**Finding the strain along [001] under uniaxial stress that gives Ga2Au (antifluorite) a chosen transverse strain**

Here we search for one setting. What strain along [001] under uniaxial stress brings the transverse strain of Ga2Au (antifluorite) to 0.56 %? We accept any result within 0.10 %. The runs use GPAW 26.7.0 with WC. Our choice is limited to -2.4, -1.2, +1.2 and +2.4 %. Any other setting is outside what we can compute.

We begin with a run at +2.4 %. It returns -1.03 %. Physics tells us that a crystal that is stretched in one direction usually shrinks across it. The value is too low, so we step to +1.2 %. The result is -0.52 %. Fit a straight line to the last two points. The target falls at roughly -1.3 %. So we run at -1.2 %, the nearest setting. We get 0.52 %. The result lies within the tolerance. The search is over after three runs.